Finding the strain along [110] under uniaxial stress that sets the density of CdSe (zinc blende)

For CdSe (zinc blende), the strain along [110] under uniaxial stress is changed until the density is 5.795 g/cm³, within 0.005 g/cm³. All runs are done with LDA in CP2K. Only the values -3, -1.5, 0, +1.5 and +3 % can be sampled in the calculations.

The search begins at 0 %, which gives 5.771 g/cm³. The value so far is too low. We know that stretching a crystal usually lowers its density. The next run therefore used −1.5 %. It gave 5.796 g/cm³.

This is within the tolerance of the target. The search ends here. Between the runs, an interpolation puts the exact value of 5.795 g/cm³ at about −1.44 %.